### Which of the crystals that contain potassium has the effective electron mass I need

I looked for a crystal among 10 crystals that contain potassium with an effective electron mass of 0.471 mₑ, give or take 0.020 mₑ. Each candidate was calculated in turn with r2SCAN in GPAW 26.7.0. For each candidate, the band gap from earlier calculations is as follows.

| candidate | band gap (eV) |
|---|---|
| K2PtC2 (P-3m1) | 1.094 |
| KNaIn2Te4 (I422) | 1.199 |
| CsKMgTe2 (P-4m2) | 1.805 |
| CsKPtC2 (P2/m) | 0.811 |
| KCa4AsO3 (P-6m2) | 1.648 |
| KZnF3 (cubic perovskite) | 4.566 |
| K2Hg3Ge2S8 (C2) | 1.827 |
| Cs3KTi2Ag4Te8 (Amm2) | 1.143 |
| KSrCO3F (P-6m2) | 4.737 |
| KInF4 (I-4m2) | 4.871 |

The choice follows a trend seen earlier among crystals that contain potassium, where a larger band gap mostly goes with a larger effective electron mass.

First candidate: KCa4AsO3, with 0.424 mₑ.

Below the target, so I went to a larger band gap. K2Hg3Ge2S8 (1.827 eV) gives 0.387 mₑ.

For K2Hg3Ge2S8 the value went the wrong way despite its band gap. The rule of thumb does not hold every time, and I carried on. To bring the value up I chose KZnF3, with a larger band gap (4.566 eV). It gives 0.458 mₑ.

This crystal fits the target within the tolerance, and I stopped the search after three runs.